The pressure at which the change in volume per atom of KMg4As2P (P4/mmm) reaches -4.1 %, within 0.5 %, is sought by calculations with r2SCAN in VASP. Runs are possible only at the following settings: 1, 2, 3 and 4 GPa.

The first run, at 1 GPa, gives -3.1 %.
The first run was made at one end of the available settings, and its value was too high. Only settings on one side remain, so 2 GPa was run next. It gave -5.8 %.
-4.1 % is bracketed by the results for 1 GPa and 2 GPa, two neighbouring settings, but neither result is within the tolerance, so no setting is found. The nearest result, -3.1 %, was obtained for 1 GPa. Interpolation along a straight line between the two gives about 1.4 GPa.